Question: which of 10 crystals of three elements has a net spin moment per atom of 0.314 μB, within 0.040 μB? We calculate the net spin moment per atom with optB88-vdW in VASP 6.6.1, one candidate at a time. The crystal structures were relaxed beforehand with PBEsol, a different method from the one used here. Known densities of states near the Fermi level of the candidates, from earlier calculations:

```
candidate	structure	DOS within 0.2 eV of the Fermi level (states/eV per atom)
BaRuO3	cubic perovskite	0.659
CoNi2Pd	P2/m	1.377
MnCoNi2	P2/m	1.362
MnNi2Ge	Heusler	0.689
Co3RuSi4	R3	0.599
CaRuO3	cubic perovskite	0.504
Mn2Ni3Pt3	P4mm	1.010
Fe3Co2Pd	P4/mmm	0.730
SrRuO3	cubic perovskite	0.548
RuPbO3	cubic perovskite	0.622
```

Earlier results on crystals of three elements link the two properties. Where the density of states near the Fermi level is higher, the net spin moment per atom is mostly larger as well, and this guides which candidate to try. Starting with Mn2Ni3Pt3, we get a net spin moment per atom of 1.121 μB. Above target. Next is SrRuO3, with a lower density of states near the Fermi level of 0.548 states/eV per atom. Result: 0.319 μB. That settles it. This crystal is the one looked for.